This search looks among 12 crystals that contain arsenic for a minimum direct gap of 3.2 eV, within 0.1 eV, calculating one candidate at a time with B3LYP in VASP 6.6.1. Before these calculations, all structures were relaxed with PBEsol.

Below, the known mean atomic mass is given for each candidate.

\begin{tabular}{lrr}
\hline
candidate & structure & mean atomic mass (u) \\
\hline
Li3As & P6\_3/mmc & 23.94 \\
Ga3SbAs2 & I-4m2 & 80.13 \\
SrMg2As2 & P-3m1 & 57.21 \\
In2SbAs & P-4m2 & 106.58 \\
SiGeAs2O & Cc & 53.31 \\
In3SbAs2 & I-4m2 & 102.68 \\
K3Cu3As2 & R-3m & 57.22 \\
AlBAs2 & P-4m2 & 46.91 \\
Mg3As2 & P-3m1 & 44.55 \\
AlGaIn2As4 & R3m & 78.25 \\
AlBAs2 & R3m & 46.91 \\
Al4SbAs2P & R3m & 51.31 \\
\hline
\end{tabular}

Among crystals that contain arsenic, a higher mean atomic mass has mostly gone with a smaller minimum direct gap in earlier results. The search uses this as a guide.

Starting with Al4SbAs2P, the minimum direct gap comes out as 2.0 eV. Since the result is too low, Li3As is chosen for its lower mean atomic mass (23.94 u). It gives 3.2 eV. The search is complete, since this crystal's result is within the tolerance.